### Reaching a target mean nearest-neighbour distance in TaC (rock salt) through the share of Ta replaced by Zr

The task is to find the share of Ta replaced by Zr that gives TaC (rock salt) a mean nearest-neighbour distance of 2.36 Å within 0.01 Å. Each run is a PBE calculation in VASP. Calculations can only be done at 0, 25, 50, 75 and 100 %.

The first run, at 75 %, gives 2.32 Å. Too low, and one result says nothing about the direction. The next run, at 25 %, gives 2.26 Å. The last change went in the wrong direction, so the next run is at 100 % on the other side. That gives 2.36 Å. With this result inside the tolerance, the search is complete after three runs.

All runs mentioned so far are collected below in the order they were run.

```
share replaced (%)  mean nearest-neighbour distance (Å)
75                                                 2.32
25                                                 2.26
100                                                2.36
```